Which of 11 crystals of two elements has a minimum direct gap of 4.1 eV, to within 0.2 eV? The minimum direct gap is calculated for one candidate after another with HSE03 in VASP 6.6.1. These results rest on structures relaxed earlier with PBEsol. Each candidate comes with a known mean atomic mass, listed here.

| candidate | structure | mean atomic mass (u) |
|---|---|---|
| TiO2 | Pnma | 27 |
| CuBr | rock salt | 72 |
| SiC | P6_3mc | 20 |
| SnO2 | I4_1/amd | 50 |
| CdS | zinc blende | 72 |
| MgF2 | rutile | 21 |
| Sb2Se5 | Fdd2 | 91 |
| ScN | P6_3/mmc | 29 |
| CdSb2 | Pna2_1 | 119 |
| ZrO2 | P4_2/nmc | 41 |
| Ag2O | Pn-3m | 77 |

For crystals of two elements, earlier results indicate that minimum direct gap mostly falls where mean atomic mass is higher. The search uses this to pick candidates. Starting with Ag2O, the calculation gives 1.0 eV. Since the result is too low, ScN is chosen next for its lower mean atomic mass of 29 u, and it gives 2.0 eV. Too low. Next is SiC, whose mean atomic mass of 20 u is lower, with a result of 4.2 eV. Being within the tolerance, this crystal concludes the search.